# The band gap of crystals that contain silicon: locating a crystal with a wanted value

Among 10 crystals that contain silicon, the one with a band gap of 1.312 eV is to be found, to within 0.050 eV. The candidates are calculated one at a time in GPAW with MS2. Before these calculations, the crystal structures had been relaxed with PBEsol. Each candidate has a known mean atomic mass, and these values are listed in the following table.

```
candidate          mean atomic mass (u)
TiTaSi3Ge (C2)                    64.28
Li2FeSiO4 (I-42m)                 20.23
Si5Ge (C2/m)                      35.51
LuCu2Si2 (I4/mmm)                 71.65
Si3Ge (P3m1)                      39.22
W2MoSi6 (C222)                    70.24
TaSiC2 (P6_3mc)                   58.26
SiO2 (rutile)                     20.03
SiGe (wurtzite)                   50.36
SiGe3 (P3m1)                      61.49
```

The choice of candidates can be guided by earlier results for crystals that contain silicon. In those, the band gap was mostly smaller when the mean atomic mass was higher.

To begin with, the band gap of Si5Ge is calculated. It is 0.746 eV.

This result is too low, so a crystal with a lower mean atomic mass is chosen next: Li2FeSiO4, whose mean atomic mass is 20.23 u. It gives 1.301 eV.

The target, 1.312 eV, is met within the tolerance, so the search ends with this crystal after two runs.